The task is to determine the pressure that brings the mean nearest-neighbour distance of FeNi (P4/mmm) to 2.4261 Å ± 0.0007 Å, by calculations with EAM in LAMMPS. The accessible settings are limited to 0, 2, 4 and 8 GPa.

The first run, at 0 GPa, gives 2.4299 Å. So far the result is too high. It is known that pressure usually brings the atoms closer together. The search therefore moves to 2 GPa, which gives 2.4260 Å.

The target was 2.4261 Å. This result is within the tolerance, so no further run is needed. Exactly 2.4261 Å would correspond, by interpolation, to about 1.95 GPa.